This study searches for the pressure that brings the volume per atom of SrHfCuO4 (I4mm) to 11.87 Å³, to within 0.04 Å³, using PET-OMat-S calculations in UPET. Only the settings 0, 2.5, 5, 7.5 and 10 GPa were available for the runs.

The search begins at 0 GPa, with a result of 12.63 Å³. At this point the result is too high. It is known that pressure lowers the volume per atom. This points the search toward 5 GPa, where the value is 12.21 Å³. A linear estimate from the last two results places the target near 9.0 GPa, so the next run is at 10 GPa, the closest available setting. It yields 11.85 Å³. The result lies within the tolerance, and the search is complete after three runs.